In this example we had 10 crystals of space group P-43m and wanted to find one with a heat capacity at 300 K of 20.17 J/(K·mol of atoms), within 0.20 J/(K·mol of atoms). We calculated the heat capacity at 300 K with PET-OMAD-S in UPET, one candidate at a time. The following table shows the volume per atom for each candidate, taken from earlier calculations.

| candidate | volume per atom (Å³) |
|---|---|
| Li4Zn4AsP3 | 15.6 |
| Al3InSb4 | 30.3 |
| Zn4S3O | 17.1 |
| Al4PN3 | 12.7 |
| Al3InAs4 | 24.1 |
| Al3InP4 | 21.6 |
| Ga4AsN3 | 13.8 |
| TaCu3Te4 | 25.2 |
| Li4Zn3CdAs4 | 17.7 |
| Na7LiSe4 | 25.0 |

Among crystals of space group P-43m, a larger volume per atom had mostly gone together with a higher heat capacity at 300 K in earlier results. This pattern helped us decide which candidate to try.

1. As the first candidate we took Al3InP4. The result was 21.27 J/(K·mol of atoms).
2. This was too high, so next we chose a crystal with a smaller volume per atom: Li4Zn3CdAs4, whose volume per atom is 17.7 Å³. It gave 23.29 J/(K·mol of atoms).
3. With Li4Zn3CdAs4 the value went the wrong way, even though the rule of thumb said otherwise. The volume per atom was clearly not the only factor. We kept searching. We were above the target. Following the rule of thumb, we tried Al4PN3, whose volume per atom of 12.7 Å³ is smaller. The result was 17.58 J/(K·mol of atoms).
4. From a linear estimate through the last two points, the target lay near a volume per atom of 15.0 Å³. The nearest candidate left was Li4Zn4AsP3, with 15.6 Å³. Its result was 22.36 J/(K·mol of atoms).
5. Using a linear estimate from the last two results, we expected the target at a volume per atom of about 14.3 Å³. Among the remaining candidates, Ga4AsN3 was nearest, at 13.8 Å³. It gave 20.21 J/(K·mol of atoms).

Its result fell within the tolerance of the target, and we ended the search after five runs.